## Selection of crystals of the NiAs type by net spin moment per atom

For 16 crystals of the NiAs type, the net spin moment per atom is not yet known. The crystal that reaches 1.53 μB, within 0.04 μB, is located by calculating the candidates successively with r2SCAN in VASP 6.6.1. The volume per atom of each candidate, known from earlier calculations, is listed in the table below.

| candidate | volume per atom (Å³) |
|---|---|
| MnP | 14.02 |
| CoPt | 13.41 |
| FeTe | 19.95 |
| CrTe | 23.78 |
| CoCu | 11.27 |
| CrSb | 21.14 |
| CoNi | 10.58 |
| CoAg | 14.38 |
| CoPd | 13.12 |
| CoRu | 12.46 |
| MnBi | 24.35 |
| CrAs | 17.00 |
| MnSe | 19.74 |
| MnSb | 21.65 |
| MnAs | 17.35 |
| FeGe | 13.61 |

Among crystals of the NiAs type, a larger volume per atom has generally gone together with a larger net spin moment per atom in earlier results, and the search makes use of this.

The first candidate is FeTe, for which the net spin moment per atom comes out as 1.39 μB. This is too low, so a crystal with a larger volume per atom is taken next: CrSb, whose volume per atom is 21.14 Å³. It gives 1.55 μB. Since this result is within the tolerance, the crystal in question is the one looked for.